Our goal is a change in volume per atom of 3.1 %, within 0.2 %, among 11 point defects in crystals that contain nitrogen. We run PBEsol in ABINIT on one candidate at a time.

From earlier calculations we already know the distance to the site's neighbours of every candidate. The values are collected here:

| candidate | crystal structure | defect | mean distance to neighbours (Å) |
|---|---|---|---|
| Sr2N | R-3m | 25% B | 2.747 |
| Ga2InN3 | P6_3mc | 16.7% C | 2.031 |
| TiN | I4/mmm | 25% C, −0.75% biaxial strain in the (001) plane | 2.084 |
| AlGaB2N4 | P3m1 | Hg-doped, cell of 32 atoms | 2.096 |
| Ga3AlN4 | P-43m | 16.7% Sn | 2.088 |
| Ga3PN2 | P6_3mc | 25% C | 1.991 |
| Ga2AsN | P-4m2 | Sb-doped, cell of 32 atoms | 2.630 |
| AlGaPN | P3m1 | Pb-doped, +2% biaxial strain in the (0001) plane, cell of 36 atoms | 2.303 |
| HfN | rock salt | 25% Li | 2.215 |
| Al2InN3 | P3m1 | 25% Sn | 2.085 |
| Hf3CN2 | P-3m1 | 25% B | 2.344 |

The choice is guided by what earlier results show for point defects in crystals that contain nitrogen: where the distance to the site's neighbours is larger, the change in volume per atom is mostly larger as well.

Our first candidate, Al2InN3 with 25% Sn, gives a change in volume per atom of 0.5 %. Since the result is too low, the next candidate should have a larger distance to the site's neighbours. We take Pb-doped AlGaPN (2.303 Å) and get 1.6 %. A linear estimate from the last two results points to a distance to the site's neighbours of roughly 2.600 Å. The closest candidate left is Sb-doped Ga2AsN, at 2.630 Å, which gives 5.7 %. A straight line through the last two results puts the target at a distance to the site's neighbours of about 2.423 Å. Among the remaining candidates, Hf3CN2 with 25% B comes nearest (2.344 Å), and it gives 3.1 %. This is the crystal we were looking for, so the search stops here.